The aim here is to find which of 8 crystals of space group Cmm2 has a transverse speed of sound of 3.9 km/s within 0.1 km/s, calculating the transverse speed of sound with PBEsol in GPAW 26.7.0 for one candidate at a time. The table below lists the volume per atom of each candidate, as known from earlier calculations.

| candidate | volume per atom (Å³) |
|---|---|
| Ti2GeSnO8 | 10.602 |
| Si5Sn3 | 24.887 |
| ZnIn2Se2S2 | 24.841 |
| HfGe2SnO8 | 10.893 |
| Si2GeSnO8 | 9.308 |
| Hf2GeSnO8 | 11.665 |
| Zr2GeSnO8 | 11.708 |
| TaCu3As2I2 | 24.089 |

Earlier results for crystals of space group Cmm2 show that those with a larger volume per atom mostly have a lower transverse speed of sound, and this guided the choice of candidates. The first calculation, for Hf2GeSnO8, gives a transverse speed of sound of 3.6 km/s. Being too low, the result leads to Si2GeSnO8, a candidate with a smaller volume per atom of 9.308 Å³. Its calculation gives 5.1 km/s. A straight line through the last two results puts the target at a volume per atom of about 11.194 Å³. Of the candidates left, HfGe2SnO8 comes nearest, at 10.893 Å³, and it gives 3.9 km/s. This crystal meets the target within the tolerance and ends the search.